The task: find, among 12 crystals of space group Cmmm that contain aluminium, a crystal whose longitudinal speed of sound is 6.422 km/s, within 0.200 km/s. Each candidate gets its own PBEsol calculation in VASP 6.6.1. The next table collects the mean nearest-neighbour distance for each candidate, as found in earlier calculations.

| candidate | mean nearest-neighbour distance (Å) |
|---|---|
| Al3Sn | 2.97 |
| Al4Ni3Pt | 2.50 |
| NbAl | 2.80 |
| Al2CoNi | 2.46 |
| Al4RuMo | 2.62 |
| BaSrAl8 | 2.81 |
| Al3Pd5 | 2.58 |
| Al3Pt5 | 2.60 |
| VAl | 2.63 |
| Al3Ni5 | 2.43 |
| YSc2AlN4 | 2.20 |
| Sc3AlN4 | 2.17 |

The choice follows a trend seen in earlier results for crystals of space group Cmmm that contain aluminium. Those with a larger mean nearest-neighbour distance mostly have a lower longitudinal speed of sound. The first candidate is Sc3AlN4. It gives 10.039 km/s. We need a lower value, so we choose VAl, with a larger mean nearest-neighbour distance of 2.63 Å. Its result is 7.530 km/s. Joining the last two results with a straight line, we expect the target near a mean nearest-neighbour distance of 2.83 Å. The nearest candidate left is BaSrAl8, with 2.81 Å. It yields 5.346 km/s. The last two results, on a straight line, place the target at a mean nearest-neighbour distance near 2.72 Å. NbAl lies closest with 2.80 Å and gives 6.473 km/s. This is the crystal we are looking for, so the search stops here.